This search looks for the strain along [100] under uniaxial stress that gives Ta2O5 (C2/c) a density of 8.661 g/cm³, with a tolerance of 0.004 g/cm³. All runs use r2SCAN in VASP 6.6.1. Runs are available only at 0, +0.75, +1.5 and +2.25 %.

Starting at 0 % gives a value of 8.714 g/cm³.
So far the value was too high. The next setting, +1.5 %, lies on the side indicated by the fact that stretching a crystal usually lowers its density. Its result was 8.659 g/cm³.
This lies within the tolerance of the target, so the search ends.